### Target lattice parameter c for MgZn2O3 (Imm2) and the pressure that gets there

The question is at what pressure the lattice parameter c of MgZn2O3 (Imm2) reaches 4.425 Å, to within 0.006 Å. It is answered by calculations with rigid-ion Morse in LAMMPS 22 Jul 2025. Runs can only be done at 0, 5, 10 and 15 GPa. Nothing in between is available.

At 0 GPa the calculation returns 4.553 Å. Current result too high. Physically, pressure usually shortens the lattice parameters. That points towards 10 GPa, which returns 4.463 Å. A straight line through the last two runs reaches the target at about 14.2 GPa. The nearest setting available is 15 GPa, which gives 4.426 Å. That is within the tolerance of the target, so the search stops here after three runs.